Aim: to find the biaxial strain in the (010) plane at which the volume per atom of TiTaAl2 (Amm2) reaches 15.8 Å³, within 0.1 Å³. Method: PBEsol calculations in VASP 6.6.1. No setting other than -1, 0, +1 and +2 % can be used in the runs.

Run 1, at 0 %, gives 16.1 Å³.

The current result is too high. It is known that stretching a crystal usually gives it more volume, so the search moves to -1 %, where the value is 15.8 Å³.

This is within the tolerance, and the search ends.